# Controlling the lattice parameter a of TiN (rock salt) through the share of Ti replaced by Pd

Calculations with HSE06 in the unnamed code were used to establish the share of Ti replaced by Pd at which TiN (rock salt) attained a lattice parameter a of 4.2563 Å, with a tolerance of 0.0020 Å. The grid of settings comprised 0, 3.7, 6.25 and 12.5 % only.

The initial setting was 0 %, giving 4.2070 Å.

Since the result from the extreme setting used first was too low, all remaining candidates lay on one side of it. The run with 6.25 % followed and yielded 4.2325 Å.

A linear estimate from the last two runs placed the target near 12.1 %, so the next run was made at 12.5 %, the closest available setting. It gave 4.2559 Å.

The value was within the tolerance, and the search was complete after three runs.

Each calculation reported in this section appears in the table below, in the order in which it was run.

| share replaced (%) | a (Å) |
|---|---|
| 0 | 4.2070 |
| 6.25 | 4.2325 |
| 12.5 | 4.2559 |